Calculations with PBE in VASP were used to find the biaxial strain in the (100) plane at which SiGeC14 (Imm2) has a minimum direct gap of 1.706 eV, within 0.020 eV. Only the settings -0.75, 0, +0.75 and +1.5 % can be computed.

A first calculation at +0.75 % yielded 1.392 eV. Since one run alone gives no direction and the value was too low, a second run followed at 0 %. It yielded 1.547 eV. The last two runs define a straight line that meets the target at roughly -0.77 %. The nearest setting we could use was -0.75 %, and it gave 1.703 eV. This lies within the tolerance of the target value. No further runs are needed.

All runs are collected in the following table in chronological order.

| strain (%) | minimum direct gap (eV) |
|---|---|
| 0.75 | 1.392 |
| 0 | 1.547 |
| -0.75 | 1.703 |